# Adjusting the pressure to set the band gap of HfSnO4 (I4_1/a)

Calculations at the MS2 level in VASP were used to locate the pressure at which HfSnO4 (I4_1/a) attains a band gap of 3.47 eV, to within 0.02 eV. Runs can be carried out only at 0, 4, 8 and 12 GPa, with no intermediate settings.

Starting at 4 GPa, we obtain 3.57 eV. With the value above the target and only one point available, we added a run at 0 GPa, which yields 3.46 eV.

With this result inside the tolerance, the search stops, having taken two runs in total. An exact value of 3.47 eV would correspond, by interpolation, to about 0.36 GPa.